**Screening crystals of two elements by density**

We search 8 crystals of two elements for one with a density of 4.5 g/cm³, within 0.1 g/cm³, and calculate the density with r2SCAN+D4 in the unnamed code for one candidate at a time.

Below, we list the mean atomic mass of each candidate, available before the search.

```json
[
  {"candidate": "PbS", "structure": "rock salt", "mean atomic mass (u)": 120},
  {"candidate": "LiF", "structure": "rock salt", "mean atomic mass (u)": 13},
  {"candidate": "CaI", "structure": "WC type", "mean atomic mass (u)": 83},
  {"candidate": "TiB2", "structure": "P6/mmm", "mean atomic mass (u)": 23},
  {"candidate": "NiO", "structure": "rock salt", "mean atomic mass (u)": 37},
  {"candidate": "TiAl3", "structure": "I4/mmm", "mean atomic mass (u)": 32},
  {"candidate": "Li3Pb", "structure": "Fm-3m", "mean atomic mass (u)": 57},
  {"candidate": "ZrB2", "structure": "P6/mmm", "mean atomic mass (u)": 38}
]
```

For crystals of two elements, earlier results show that the density mostly rises with the mean atomic mass, with a higher mean atomic mass giving a higher density. This steers the search.

1. For ZrB2, the first candidate, we get 6.1 g/cm³.
2. To bring the value down, we take LiF, a crystal with a lower mean atomic mass of 13 u. The result is 2.7 g/cm³.
3. A linear estimate from the last two results suggests a mean atomic mass of roughly 26 u. The closest remaining candidate is TiB2, with 23 u, whose calculation yielded 4.6 g/cm³.

This is the crystal in question, and the search ends after three runs.